Sought: the biaxial strain in the (001) plane at which the density of Zr5HfC3N3 (Cm) reaches 8.32 g/cm³, within 0.02 g/cm³. This is answered by calculations with PET-MAD-S 1.6 in UPET. Only the settings -3.6, -2.4, -1.2 and 0 % can be used for runs.

The search begins at 0 %, which gives 7.91 g/cm³.

So far the result is too low. It is known that stretching a crystal usually lowers its density. The next setting was therefore -2.4 %, which gave 8.18 g/cm³.

A straight line through the last two runs reaches the target at about -3.6 %. The nearest available setting, -3.6 %, gives 8.31 g/cm³.

The target of 8.32 g/cm³ is met within the tolerance. The search is complete after three runs.